Which of these 9 crystals that contain zirconium has a formation energy of -0.60 eV/atom, within 0.06 eV/atom? The formation energy is calculated with PBE in SIESTA 5.4.2, one candidate at a time. We already have the mean atomic mass for all candidates, as shown here:

| candidate | structure | mean atomic mass (u) |
|---|---|---|
| LiZr2GaO6 | P4/mmm | 35.51 |
| Zr2Hf2CN3 | Cm | 74.18 |
| ZrHfSi4 | F222 | 63.68 |
| Zr4Ti2NbMoSi8 | Cm | 54.64 |
| Zr3Hf2S10 | I4/mmm | 63.42 |
| Zr3HfNi7Ge6 | R-3m | 76.40 |
| ZrPbO4 | I4_1/amd | 60.40 |
| Zr2HfNbO8 | Pmm2 | 48.49 |
| ZrCo2WO8 | Amm2 | 43.41 |

Since earlier results for crystals that contain zirconium show a higher mean atomic mass mostly going with a higher formation energy, the search follows that pattern when choosing candidates.

The search begins with Zr2Hf2CN3, at -1.74 eV/atom. Since that is too low, we pick Zr3HfNi7Ge6, whose mean atomic mass is higher at 76.40 u. Its result is -0.59 eV/atom. This is the crystal the search was after, found after two runs.